At which share of N replaced by P does the lattice parameter a of BN (zinc blende) reach 3.61 Å, within 0.05 Å? We answer this with PBE calculations in VASP 6.6.1. Only 0, 25, 50, 75 and 100 % can be chosen as settings for a run.

At 25 %, the starting point, the result is 3.90 Å.
The value is above the target, but one run does not show the direction. So we try 50 %, which gives 4.12 Å.
Since the result moved away from the target, we try the other side at 0 %, which gives 3.63 Å.
This matches the target of 3.61 Å within the tolerance, so the search stops after three runs.